It is asked at which share of Sn replaced by Ge the lattice parameter a of Si7Sn (Cm) reaches 14.4229 Å, within 0.0100 Å. The question is answered by calculations with PET-OMat-S in UPET. The settings open to calculation are restricted to 0, 33.3, 66.7 and 100 %.

The search is begun at 66.7 %, where 14.5219 Å is obtained. Because the value is too high and the direction of the required change is not yet known, a second calculation is performed at 33.3 %. The result is 14.6161 Å. The change was in the wrong sense, and the setting is therefore moved to the other side, to 100 %, where 14.4249 Å is obtained. Since this falls within the tolerance, the search is complete, three runs having been made.

The complete set of runs discussed above is given in the table that follows, arranged in the order of execution.

```
share replaced (%)    a (Å)
66.7                14.5219
33.3                14.6161
100                 14.4249
```